### Solution: choosing the biaxial strain in the (001) plane that gives LaTiO3 (Pnma) its wanted mean nearest-neighbour distance

Problem: at which biaxial strain in the (001) plane does the mean nearest-neighbour distance of LaTiO3 (Pnma) reach 2.0809 Å, within 0.0010 Å? Calculations with PBEsol in VASP 6.6.1 answer this. At settings other than -1.5, -0.75, 0, +0.75 and +1.5 %, no runs are possible.

To begin, 0 % is tried, giving 2.0873 Å. So far the result is too high, and stretching a crystal usually moves its atoms apart. This points to -1.5 % as the next setting. It gives 2.0750 Å. From the last two runs, a linear estimate gives about -0.78 %. Of the settings available, -0.75 % is nearest: 2.0811 Å. That result is close enough to the target of 2.0809 Å, and the search stops after three runs.